# Choosing the strain along [1-100] under uniaxial stress that gives InCuO2 (R-3m) its target volume per atom

The volume per atom of InCuO2 (R-3m) is to be brought to 13.587 Å³, within 0.005 Å³, by choosing the strain along [1-100] under uniaxial stress. Each run is a PBEsol calculation in VASP 6.6.1. We may carry out runs at -1.5, -1, -0.5 and 0 % and at no intermediate or additional settings.

Starting at 0 %, the calculation gives 13.687 Å³. So far the result is too high, and stretching a crystal usually gives it more volume. This points to −0.5 %, where we obtain 13.655 Å³.

A linear estimate from the last two runs puts the target near −1.56 %. We take the closest setting, −1.5 %, and obtain 13.589 Å³. This falls within the tolerance, which ends the search.